Finding the strain along [0001] under uniaxial stress that gives ZrSn3S8 (R-3m) a wanted volume per atom

For ZrSn3S8 (R-3m), we look for the strain along [0001] under uniaxial stress that brings the volume per atom to 23.24 Å³, within 0.02 Å³. Each setting is calculated with r2SCAN+D3(BJ)-ATM, using the unnamed code. Possible runs are restricted to the settings -0.8, 0, +0.8 and +1.6 %.

We start at 0 % and obtain 23.37 Å³. Current value: too high. Because stretching a crystal usually gives it more volume, the search moves toward -0.8 %. Result: 23.25 Å³. The run at -0.8 % gives 23.25 Å³, close enough to 23.24 Å³. The search is finished after two runs.